Suppose we need a crystal with a band gap of 0.61 eV, within 0.03 eV, from a set of 10 crystals with the half-Heusler structure. Calculations with LAK in VASP are done for one candidate after another. The geometries used here come from an earlier relaxation with PBEsol. Below we list the mean atomic mass of all candidates, which is already known.

| candidate | mean atomic mass (u) |
|---|---|
| ZrNiSn | 89.54 |
| MnPtSn | 122.91 |
| TiNiGe | 59.73 |
| YAuPb | 164.36 |
| HfNiGe | 103.27 |
| HfNiSn | 118.63 |
| YZnPb | 120.50 |
| MgAuSb | 114.35 |
| TiNiSn | 75.09 |
| LiZnP | 34.43 |

The choice is guided by a trend seen in earlier results for crystals with the half-Heusler structure: a higher mean atomic mass mostly comes with a smaller band gap.

We begin with LiZnP, which gives 2.02 eV. Being above the target, this points to a higher mean atomic mass, so we try HfNiSn at 118.63 u. It yields 0.59 eV. This is the crystal that was sought, so the search ends here.